The band gap of NiCl2 (R-3m) should come to 0.523 eV, within 0.004 eV. The question is which biaxial strain in the (0001) plane achieves this, and LDA (VWN) calculations in FLEUR settle it. The atomic positions and cells come from an earlier relaxation with rev-vdW-DF2. The calculations could be run only at -2, -1, 0, +1 and +2 %.

A first run at +2 % returns 0.606 eV. The first result, from an end of the range, was too high. All remaining settings lie on one side of it. The next choice is 0 %. That run returns 0.567 eV. Drawing a straight line through the last two results points to about -2.3 %. The closest setting we can use is -2 %. It gives 0.523 eV. The value falls within the tolerance. With three runs, the search is complete.